**Finding the pressure that gives GeSnPb2 (P3m1) a chosen volume per atom**

We want to find the pressure at which the volume per atom of GeSnPb2 (P3m1) comes to 35.46 Å³, to within 0.10 Å³, and use PBE calculations in Quantum ESPRESSO 7.5 for this purpose. Runs exist for 0, 1, 2 and 3 GPa and for no other settings, so the question has to be answered on this grid.

We start at 0 GPa and obtain 36.59 Å³. As pressure lowers the volume per atom, and the present value is too high, the search moves towards 1 GPa. With this setting we obtain 35.50 Å³. Since this lies within the tolerance, no further runs are needed. In total the search took two runs.